Strain along [010] under uniaxial stress and the density of LuTaO4 (P2/c)

The runs below seek the strain along [010] under uniaxial stress at which LuTaO4 (P2/c) has a density of 9.90 g/cm³, within 0.01 g/cm³. All of them were carried out with PET-MAD-S 1.6 in UPET. Runs can be carried out at -1, 0, +1 and +2 % and at no other settings.

The search begins at 0 %, where the result is 9.84 g/cm³. The value so far was too low, and since stretching a crystal usually lowers its density, the search moved to -1 %, which gave 9.90 g/cm³. This is within the tolerance of the target, so the search ended here after two runs.